## MgZnO2 (R3m): setting the density by share of Mg replaced by Cd

This entry tracks a search over share of Mg replaced by Cd for MgZnO2 (R3m). The target is a density of 4.088 g/cm³ within 0.090 g/cm³, and each run uses SevenNet-l3i5 in SevenNet. Available settings for the runs: 0, 33.3, 66.7 and 100 %, and no others.

Starting point 33.3 % yields 4.814 g/cm³. Above target so far. To find out which way to go, the next run is at 100 % and gives 5.948 g/cm³. Wrong direction. Switching to the other side, 0 % gives 4.096 g/cm³. Close enough to 4.088 g/cm³. Done after three runs.